**Biaxial strain in the (001) plane and the strain normal to the plane of TiAl2 (Cmmm)**

This section determines the biaxial strain in the (001) plane at which the strain normal to the plane of TiAl2 (Cmmm) reaches −1.1 %, within 0.1 %, using PET-OMat-S calculations in UPET. Runs can be carried out at -1.5, -0.75, +0.75 and +1.5 %, and at no other setting.

At −0.75 %, the initial run gives 0.6 %. Physical reasoning fixes the next step. The present value is too high, and a crystal that is stretched in a plane usually gets thinner across it, so the search continues with +0.75 %, giving −0.6 %. A straight line through the last two runs reaches the target at about +1.38 %. The nearest available setting is +1.5 %, which gives −1.1 %. The result therefore matches the target of −1.1 % within the tolerance, and no further runs are needed.